Step by step: choosing the thickness of a film with (100) faces for a wanted work function in Al4RuOs (C2/m)

The task was to find the thickness of a film with (100) faces that brought the work function of Al4RuOs (C2/m) to 3.11 eV, within 0.01 eV. Each run was a PBEsol calculation done in VASP 6.6.1. We restricted ourselves to 4.2, 8.4, 12.5 and 16.7 Å, because no calculations could be carried out at any other setting.

Our first run was at 12.5 Å. It gave 3.09 eV. That was too low. To learn which way the value changed, we ran a second calculation at 16.7 Å, which gave 3.08 eV.

The change went against us, so we tried 8.4 Å on the opposite side. It gave 3.11 eV. That was close enough, and the search ended here.